**Worked example: which biaxial strain in the (0001) plane yields the wanted band gap for Sc2GaInO6 (P-3m1)**

Exercise: find the biaxial strain in the (0001) plane for which the band gap of Sc2GaInO6 (P-3m1) equals 2.32 eV to within 0.02 eV. We use PBEsol, as implemented in Quantum ESPRESSO 7.5. Runs are possible only at the settings -1.6, -0.8, 0, +0.8 and +1.6 %.

A first calculation at 0 % yields 2.19 eV.

This is too low. One run alone does not tell us which way to go, so we try −0.8 %. It gives 2.31 eV.

The result agrees with the target 2.32 eV within the tolerance. We stop after two runs.